Selecting from crystals of space group P3m1 by elastic constant C11

Which of 13 crystals of space group P3m1 has an elastic constant C11 of 51.87 GPa, to within 10.00 GPa? To answer this, the elastic constant C11 is calculated for one candidate at a time, with MACE-MPA-0 in MACE.

Earlier calculations give the mean nearest-neighbour distance for every candidate, as set out in the following table.

```
candidate    mean nearest-neighbour distance (Å)
GaCuSO                                      2.14
GaIn2SbN4                                   2.12
TiTa2VC2                                    2.13
GaIn3Sb2As2                                 2.68
Zn8Se3S5                                    2.39
LaYTe3                                      3.16
MgPbS2                                      2.58
Mg5PbSe6                                    2.63
TiNb4VN6                                    2.15
V3Ge2Sn2C3                                  2.08
Si7GeSnC7                                   1.95
SnPb3C4                                     2.26
GaIn2P3                                     2.49
```

Among crystals of space group P3m1, a larger mean nearest-neighbour distance has mostly gone together with a lower elastic constant C11 in earlier results, and this is used to choose among the candidates.

The first candidate is Si7GeSnC7, whose elastic constant C11 comes out as 305.64 GPa. Since the value exceeds the target, the next candidate should have a larger mean nearest-neighbour distance. This is MgPbS2, at 2.58 Å, which yields 52.85 GPa. The result fits the target, so this is the crystal in question. In all, two runs were made.